The aim here is to find which of 9 crystals that contain zirconium has an elastic constant C11 of 292 GPa within 10 GPa, calculating the elastic constant C11 with AM05 in SIESTA 5.4.2 for one candidate at a time. Previous calculations supply the volume per atom for all candidates, listed in the table that follows.

| candidate | volume per atom (Å³) |
|---|---|
| ZrC (rock salt) | 12.72 |
| ZrO2 (P4_2/nmc) | 11.18 |
| MgZr2As3Cl (P4/mmm) | 21.67 |
| ZrSF2 (P4/mmm) | 21.24 |
| Ba2ZrSnO6 (P4/mmm) | 14.53 |
| Ba2ZrHfO6 (P4/mmm) | 14.57 |
| ZrN (rock salt) | 11.84 |
| Zr2BC (R-3m) | 13.48 |
| MgZr2N3Cl (P4/mmm) | 13.60 |

Earlier results for crystals that contain zirconium show that those with a larger volume per atom mostly have a lower elastic constant C11, and this guided the choice of candidates. The search begins with Zr2BC, which gives an elastic constant C11 of 349 GPa. Since the result lies above the target, the next candidate has a larger volume per atom. It is Ba2ZrSnO6, at 14.53 Å³, and it gives 287 GPa. This is the crystal the search was looking for, so no further candidates were examined.